Goal: find the pressure at which the band gap of BaSe (rock salt) equals 1.864 eV to within 0.008 eV. Method: PW91 calculations in ABINIT 10.8.3. The available settings are 0, 1, 2 and 4 GPa. Values between them cannot be run.

We start at 0 GPa. The result is 2.024 eV.

The result of the first run, made at the edge of the range of settings, was above the target. This leaves settings on one side only. Of these, 2 GPa is run next, with the result 1.944 eV.

A linear estimate from the last two runs puts the target near 4.0 GPa. We use the closest available setting, 4 GPa. It gives 1.868 eV.

The result meets the target of 1.864 eV within the tolerance. The search stops here.

For reference, the runs described so far are given below in the order of calculation.

\begin{tabular}{lr}
\hline
pressure (GPa) & band gap (eV) \\
\hline
0 & 2.024 \\
2 & 1.944 \\
4 & 1.868 \\
\hline
\end{tabular}